Matching a set birefringence for C (diamond) by varying the biaxial strain in the (001) plane

The birefringence of C (diamond) is calculated at several values of biaxial strain in the (001) plane with PBE in Quantum ESPRESSO 7.5, until it reaches 0.04 to within 0.01. Before these calculations, the structures had been relaxed using PBEsol. Calculations are available only at -1.5, 0, +1.5 and +3 %.

Starting at 0 %, the result is 0.00. As the result is too low and the direction is not yet known, a further run is made at +1.5 %. This gives -0.04. The last two runs, joined by a straight line, reach the target at approximately -1.5 %. The next run is therefore at -1.5 %, which gives 0.04. This meets the target within the tolerance, so the search is complete after three runs.

All runs described above are listed below in the order in which they were carried out.

| strain (%) | birefringence, extraordinary less ordinary index |
|---|---|
| 0 | 0.00 |
| 1.5 | -0.04 |
| -1.5 | 0.04 |